At which biaxial strain in the (001) plane does the in-plane stress of Mg2SeS (P-4m2) come to 0.46 GPa, within 0.10 GPa? I answered this with calculations using r2SCAN+rVV10 in VASP. Only -2, -1, +1 and +2 % can be used as settings.

At −2 %, the first calculation yields −1.10 GPa. The value so far is too low. Since more stretching needs more tensile stress, I moved to −1 %, which gave −0.52 GPa. A straight line through the last two runs reaches the target at about +0.7 %. The nearest available setting is +1 %, which gives 0.46 GPa. That is close enough to the target of 0.46 GPa, and no further runs were needed.

Below, each run mentioned in the text appears in the order in which I performed it.

```
strain (%)  in-plane stress (GPa)
−2                          −1.10
−1                          −0.52
1                            0.46
```